The task is to locate the pressure for which the lattice parameter a of TiTaRu2 (Heusler) equals 6.18 Å, with a tolerance of 0.01 Å. All runs use r2SCAN in VASP. Calculations are available only at 0, 3, 6 and 12 GPa, so the question can be answered only for these settings.

For the first run, at 0 GPa, the value obtained is 6.23 Å.

It is known that pressure usually shortens the lattice parameters. With the current value too high, the search therefore continues at 3 GPa, where the result is 6.21 Å.

From a straight line through the latest two points, the target is expected at about 7.5 GPa. The next run therefore uses 6 GPa, the closest available setting, and yields 6.18 Å.

Since the target of 6.18 Å is met within the tolerance, the search stops here.